The goal is an in-plane stress of −2.37 GPa for LuYNi4Si4 (C2/m), within 0.40 GPa. We vary the biaxial strain in the (001) plane and calculate with PBE in CP2K 2026.2. Calculations are available only at -1.5, -0.75, +0.75 and +1.5 %.

Run one uses +0.75 % and gives 2.03 GPa. So far the value is too high. The next setting is −1.5 %, chosen because more stretching needs more tensile stress. It gives −4.37 GPa. A linear estimate from the last two runs gives about −0.80 %. We run at −0.75 %, the closest setting, and obtain −2.15 GPa. This value is close enough to −2.37 GPa. The search is complete after three runs.